# Adjusting strain along [001] under uniaxial stress to reach a target mean nearest-neighbour distance in MgZn3Cd3O7 (Cm)

At which strain along [001] under uniaxial stress does the mean nearest-neighbour distance of MgZn3Cd3O7 (Cm) come to 2.064 Å, to within 0.001 Å? This question is addressed through PBE calculations carried out in VASP. It should be noted that results can be obtained only at -1.6, -0.8, 0, +0.8 and +1.6 %.

The initial run was made at 0 % and produced 2.058 Å. It is established that stretching a crystal usually moves its atoms apart. Given that the value so far is too low, the next setting to examine is +0.8 %, and its result is 2.061 Å. On a straight-line estimate through the last two results, the target lies at about +1.60 %. The next run was therefore made at +1.6 %, the nearest possible setting, and gave 2.064 Å. The search is therefore complete, having required three runs in total.